### Search among crystals of two elements for a set magnetocrystalline anisotropy energy

This memo tracks a search over 8 crystals of two elements. Target magnetocrystalline anisotropy energy: 0.18 meV/atom, within 0.01 meV/atom. Runs use LDA in GPAW, one crystal at a time.

The table lists the orbital moment of the most magnetic element for each candidate, from earlier calculations.

| candidate | orbital moment of the most magnetic element (μB) |
|---|---|
| MnCo (CsCl type) | 0.0285 |
| MnNi3 (Cu3Au type) | 0.0377 |
| CoNi (P4/mmm) | 0.0899 |
| FeCu (P4/mmm) | 0.0691 |
| MnFe (CsCl type) | 0.0407 |
| CrRh3 (Cu3Au type) | -0.0084 |
| FeNi (P4/mmm) | 0.0667 |
| FePt (P4/mmm) | 0.0831 |

The choice follows a trend seen in earlier results. For crystals of two elements, those with a higher orbital moment of the most magnetic element mostly have a higher magnetocrystalline anisotropy energy. Run 1 is MnNi3. The magnetocrystalline anisotropy energy comes out at 0.00 meV/atom. Too low. We choose FeNi, with a higher orbital moment of the most magnetic element of 0.0667 μB. It gives 0.07 meV/atom. Too low. Next is a crystal with a higher orbital moment of the most magnetic element: FePt, at 0.0831 μB. It gives 1.72 meV/atom. The last two results, on a straight line, point to an orbital moment of the most magnetic element of about 0.0678 μB. FeCu (0.0691 μB) is nearest and gives 0.19 meV/atom. This crystal fits the target 0.18 meV/atom. The search ends here, after four runs.